The goal is a band gap of 6.148 eV for KF (rock salt), with a tolerance of 0.006 eV. We vary the strain along [001] under uniaxial stress and calculate each case with PBEsol in VASP. Not every setting can be computed. The runs are limited to -2, -1, 0, +1 and +2 %.

We start at 0 %. The result is 6.126 eV. We are below the target so far. To learn which way to go, we calculate at -2 % as well, which gives 6.161 eV.

The last two runs define a straight line. It meets the target at about -1.3 %, so we take the nearest setting, -1 %. The result is 6.145 eV. This is within the tolerance of the target, so the search ends after three runs.